## Pressure required for a target lattice parameter a of SrBiSbO6 (P312)

Calculations with PBEsol in VASP determine the pressure at which the lattice parameter a of SrBiSbO6 (P312) comes to 5.335 Å, within 0.005 Å. Calculations are available only at 0, 5, 10, 15 and 20 GPa.

The first run, at 15 GPa, gives 5.353 Å.

The value so far is too high. Since pressure usually shortens the lattice parameters, the next setting is 20 GPa, which gives 5.336 Å.

The target of 5.335 Å is met at 20 GPa with 5.336 Å, after two runs.